Which biaxial strain in the (001) plane gives Ta (bcc) a Fermi velocity of 5.657 ×10⁵ m/s? A deviation of up to 0.007 ×10⁵ m/s is accepted. The Fermi velocity is calculated with RPBE in SIESTA. The choice of setting is limited to 0, +0.5, +1 and +1.5 %.

Start at +0.5 %. This gives 5.766 ×10⁵ m/s. The value is too high, and one point gives no direction. A second run at 0 % gives 5.803 ×10⁵ m/s.

The direction was wrong. We turn to +1.5 %, on the other side, which gives 5.655 ×10⁵ m/s. Close enough to the target of 5.657 ×10⁵ m/s. The search ends after three runs. For exactly 5.657 ×10⁵ m/s, interpolation suggests about +1.482 %.